The aim of this numerical experiment is to find, among 11 crystals that contain titanium, one whose formation energy is −0.5001 eV/atom within 0.1000 eV/atom. The formation energy is calculated with PBEsol in VASP, one candidate at a time.

Earlier calculations provide the mean nearest-neighbour distance for every candidate, and these values are collected in the table below.

| candidate | structure | mean nearest-neighbour distance (Å) |
|---|---|---|
| TiTa2W2C5 | I4/mmm | 2.143 |
| TiCr2WC2 | P4mm | 1.980 |
| Ti2GePbO6 | P4mm | 1.940 |
| TiNbBr2N2 | P-6m2 | 2.156 |
| ZrTiVN3 | I4mm | 2.054 |
| TiTa | WC type | 2.885 |
| TiNb2CN2 | P-3m1 | 2.154 |
| Sc3TiO6 | P-62m | 1.954 |
| ZrTiMo2Si4 | Pm | 2.509 |
| Lu2YTiO6 | R32 | 2.028 |
| TiAlNiCu | P4mm | 2.513 |

Among crystals that contain titanium, a larger mean nearest-neighbour distance has in earlier results mostly gone together with a higher formation energy. The search uses this to decide which candidate to try.

For Sc3TiO6, with which the search opens, the result is −3.2385 eV/atom.

Since the result lies below the target, we turn to a crystal with a larger mean nearest-neighbour distance, namely TiAlNiCu at 2.513 Å. It gives −0.3696 eV/atom.

By a straight line through the last two results, the target lies near a mean nearest-neighbour distance of 2.488 Å. ZrTiMo2Si4 comes closest among the rest (2.509 Å) and gives −0.5673 eV/atom.

The crystal therefore matches the target within the tolerance and is the one the search was looking for.